# Searching among crystals that contain titanium for a chosen longitudinal speed of sound

Which of 13 crystals that contain titanium reaches a longitudinal speed of sound of 5.246 km/s, within 0.100 km/s? We compute candidates one by one using PBEsol in the unnamed plane-wave code. The volumes per atom of the candidates come from earlier calculations and are listed below.

```
candidate      structure  volume per atom (Å³)
Ti2RuC2N           P-3m1                 9.630
Ti3GaN2         P6_3/mmc                11.541
HfTi2C2N           P-3m1                10.477
TiNbN2             P-3m1                 9.888
Sr2TiTaNi2As4       C222                19.793
HfTi2TaN4          I-4m2                10.171
TiMoSi              Fmmm                14.545
NaLaTi2O6         P4/mmm                11.537
HfTiC               Cmmm                14.390
TiAl2Ag            P-6m2                16.058
TiNb2Si2          P4/mbm                15.276
TiWSi4              F222                13.527
Ti3W3Si4            Amm2                14.327
```

Earlier results for crystals that contain titanium show that those with a larger volume per atom mostly have a lower longitudinal speed of sound. This guides the choice of candidates.

The calculation for HfTi2C2N, our first pick, gives 8.044 km/s. Above target, so a larger volume per atom is next: TiAl2Ag (16.058 Å³) gives 6.094 km/s. That is too high, so we move to a crystal with a larger volume per atom: Sr2TiTaNi2As4, at 19.793 Å³. It gives 4.109 km/s. The search stops here after three runs. The results so far and the search rule put the wanted volume per atom between 16.058 Å³ and 19.793 Å³, but none of the untried candidates falls in that range. The closest result is 6.094 km/s for TiAl2Ag.